The question is which of 14 crystals that contain zinc has a band gap of 1.34 eV, within 0.09 eV. We calculate the band gap for one candidate at a time, with PBEsol in SIESTA 5.4.2. Before these calculations, all structures were relaxed with r2SCAN. Each candidate is listed below with its mean atomic mass, which is known in advance.

```
candidate            mean atomic mass (u)
MgZnGa2In2O8 (Pm)                    41.9
Mg4ZnCd2O7 (Cm)                      35.7
Mg4Zn3O7 (C2/m)                      29.0
HfZn3SnO7 (I4mm)                     50.4
LuZnCuAs2 (P3m1)                     90.7
Zr10ZnCdPb6 (P-31m)                 129.6
ZnCd2S3 (Imm2)                       64.4
Zn2Sn2SbAs3 (C2)                     89.3
Zn2Ag (P6_3/mmc)                     79.5
MgZn4O5 (I4/mmm)                     36.6
MgZnO2 (I4_1/amd)                    30.4
ZnGeAs2 (I-42d)                      72.0
ZnPd6BBi (P-6)                      102.6
Zn6WMoN8 (Pm)                        49.0
```

The choice is guided by earlier results for crystals that contain zinc. In those, crystals with a higher mean atomic mass mostly show a smaller band gap. We start with Zn6WMoN8 and obtain a band gap of 2.25 eV. That is too high, so a crystal with a higher mean atomic mass is next: ZnGeAs2, with a mean atomic mass of 72.0 u. It gives 0.20 eV. Joining the two latest results by a straight line, we expect the target near a mean atomic mass of 59.2 u. We take ZnCd2S3, whose mean atomic mass of 64.4 u is nearest, and obtain 1.36 eV. This crystal is therefore the one we were looking for, and the search ends after three runs.